# Search over pressure for a chosen density of ZnAu (CsCl type)

For ZnAu (CsCl type), the pressure that gives a density of 14.98 g/cm³, within 0.10 g/cm³, is sought with PBEsol calculations in the unnamed plane-wave code. The search is limited to runs at -2, -1, 0, 0.9, 2.1, 4.5, 9, 15, 22.5 and 30 GPa.

The first run, at -1 GPa, gives 14.12 g/cm³.

Because pressure raises the density, a value that is too low points to 9 GPa. That setting gives 15.02 g/cm³.

The result lies within tolerance, and the search is complete after two runs.

Interpolation between the runs gives about 8.556 GPa for exactly 14.98 g/cm³.